**GeSnSe4 (single layer): lattice parameter b controlled by share of Se replaced by S**

At which share of Se replaced by S does GeSnSe4 (single layer) attain a lattice parameter b of 6.51 Å, to within 0.02 Å? This was determined from PET-OMat-S calculations performed with UPET 0.3.1. Calculations are available only at the following settings: 0, 37.5, 50, 87.5 and 100 %.

The first run, at 37.5 %, gives 6.40 Å. As the result lies below the target and a single run does not indicate which way to proceed, we tried 50 %, which gives 6.35 Å. Drawing a straight line through the two most recent runs gives an estimate of about 10 %. The nearest setting available is 0 %, which yields 6.52 Å. This agrees with the target of 6.51 Å within the tolerance, and the search ends after three runs.